## Finding the biaxial strain in the (110) plane at which ZrO2 (I4_1/amd) has the desired density

This search concerns ZrO2 (I4_1/amd): which biaxial strain in the (110) plane brings its density to 4.811 g/cm³, within 0.007 g/cm³? Each run is a calculation with PBEsol in VASP 6.6.1. Only the settings -3, -2, -1 and 0 % are available for runs.

A first run is made at 0 %. It gives 4.796 g/cm³. It is known that stretching a crystal usually lowers its density. With the current value too low, this points to -2 % as the next setting, which gives 4.869 g/cm³. The target lies between the results at -2 % and 0 %, so the next run is at -1 %, between the two. It gives 4.831 g/cm³. Neither -1 % nor 0 % gives a result within the tolerance, although the target of 4.811 g/cm³ lies between them and no setting exists between the two. Of these, 0 % is closer, with 4.796 g/cm³. By a straight line between the two results, the target would be reached at about -0.4 %.

All runs described above are listed below in the order in which they were made.

| strain (%) | density (g/cm³) |
|---|---|
| 0 | 4.796 |
| -2 | 4.869 |
| -1 | 4.831 |